The task is to set the thickness of a film with (110) faces so that the minimum direct gap of GaAlSb2 (I-42d) is 1.64 eV, give or take 0.02 eV. We use MS0 calculations in VASP. The structures used here come from an earlier relaxation with HSE06. The runs are limited to 4.3, 8.7, 13 and 17.4 Å.

At 8.7 Å, the first run gives 1.39 eV.

The result is too low. One run is not enough to show the direction. So we also run at 17.4 Å, which gives 1.17 eV.

The last step moved away from the target. We try 4.3 Å instead, on the other side. This gives 1.63 eV.

This is within the tolerance of the target, so the search ends.